This section determines which share of Mo replaced by W brings the mean nearest-neighbour distance of MoS2 (single layer) to 2.386 Å within 0.001 Å, using Stillinger-Weber in LAMMPS 22 Jul 2025. Calculations are available only at 0, 25, 50, 75 and 100 %.

The initial run is made at 100 % and gives 2.389 Å. A value that is too high at the extreme setting of the range leaves only one direction open. The search continued with 50 % and obtained 2.384 Å.

From a linear estimate through the last two points, the target lies at about 70 %. The next run therefore uses 75 % and gives 2.386 Å. This meets the target 2.386 Å within the tolerance, and no further run is needed.